We want the pressure at which MgS (rock salt) has a shear modulus of 59.79 GPa, to within 1.00 GPa, and we find it with PBEsol calculations in Quantum ESPRESSO 7.5. The possible settings are 0, 3, 6, 9 and 12 GPa. Runs at other values are not an option.

The search opens at 0 GPa, with a result of 54.96 GPa. The opening run sat at one end of the range of settings, and its value was too low. With only one direction left to explore, we move to 3 GPa, which produces 60.47 GPa. This is close enough to the target of 59.79 GPa, and the search stops.